### Target ionisation energy among films with (110) faces that contain nitrogen

We want to find, among 11 films with (110) faces that contain nitrogen, one with an ionisation energy of 3.5 eV, give or take 0.1 eV. Candidates are calculated one after another with PBE in VASP 6.6.1. We already have the mean nearest-neighbour distances of all the candidates from earlier work:

| candidate | crystal structure | film | mean nearest-neighbour distance (Å) |
|---|---|---|---|
| LaNO4(110) | I4_1/amd | 10.0 Å | 1.57 |
| Ga3In2N5(110) | – | 8 Å, In at the surface | 1.98 |
| NaLiSi4N6(110) | – | 9 Å, Na at the surface | 1.79 |
| Sc2Al2InN5(110) | C2/m | 11.7 Å | 2.01 |
| GaN(110) | zinc blende | 6.4 Å | 1.91 |
| Si2N2O(110) | Cmc2_1 | 14.2 Å | 1.67 |
| Sc4AlN5(110) | I4/mmm | 4.5 Å | 2.08 |
| ScAl2GaN4(110) | P4mm | 4.3 Å | 2.02 |
| YScInN3(110) | – | 10 Å, Y at the surface | 2.26 |
| LiSi2N3(110) | – | 9 Å, Li at the surface | 1.75 |
| MgHfN2(110) | I-42d | 5.1 Å | 2.00 |

Earlier results for films with (110) faces that contain nitrogen show that those with a larger mean nearest-neighbour distance mostly have a lower ionisation energy, which guides the choice.

1. Starting with LiSi2N3(110), the result is 5.5 eV.
2. The result is too high. Choosing a larger mean nearest-neighbour distance, we take Sc4AlN5(110), whose mean nearest-neighbour distance is 2.08 Å, and get 3.5 eV.

This crystal is the one sought, which ends the search after two runs.